Among 12 crystals of space group Cm, one with a transverse speed of sound of 4.0 km/s, within 0.1 km/s, was sought. Candidates were calculated one after another with PET-MAD-S 1.6, using UPET.

For all candidates, the mean atomic mass was known beforehand:

| candidate | mean atomic mass (u) |
|---|---|
| YAl3Ga2N6 | 33 |
| In4SbAsP2 | 90 |
| Sc5InN6 | 35 |
| ZnGaAgSe3 | 80 |
| Al5Sb2As2P | 56 |
| MoAsP | 67 |
| Si4GeC5 | 25 |
| ScGa5N6 | 40 |
| Sr2Pb2Bi3Cl3 | 132 |
| LuTa2AlSe8 | 100 |
| In8SbAs6P | 95 |
| GaIn4Sb5 | 114 |

The search was guided by a trend seen earlier for crystals of space group Cm: where the mean atomic mass was higher, the transverse speed of sound was mostly lower.

1. First, GaIn4Sb5 was taken, giving a transverse speed of sound of 2.0 km/s.
2. Since the value fell short of the target, the next candidate was MoAsP, with a lower mean atomic mass of 67 u. Its result was 3.7 km/s.
3. Taking a linear estimate through the two latest results, the target corresponded to a mean atomic mass of about 59 u. Al5Sb2As2P came nearest with 56 u and gave 3.1 km/s.
4. Against expectation, Al5Sb2As2P moved the result away from the target, showing that the mean atomic mass did not settle the matter. A candidate with a lower mean atomic mass was needed because the result was too low. Sc5InN6, with 35 u, gave 4.0 km/s.

This was the crystal sought, and the search ended after four runs.